At which biaxial strain in the (0001) plane does the density of Gd2O3 (P-3m1) reach 8.37 g/cm³, within 0.01 g/cm³? Calculations with SevenNet-l3i5 in SevenNet 0.13.0 are used to answer this question. Calculations are available only at the following settings: -1, -0.5, 0, +0.5 and +1 %.

A first calculation at 0 % yields 8.30 g/cm³. It is well established that stretching a crystal usually lowers its density. As the current result was too low, the setting -0.5 % was the sensible next choice, and it returned 8.34 g/cm³. On a linear estimate from the last two runs, the target lies near -0.88 %. The nearest setting on offer is -1 %, with a result of 8.37 g/cm³. The result falls within the tolerance, which concludes the search.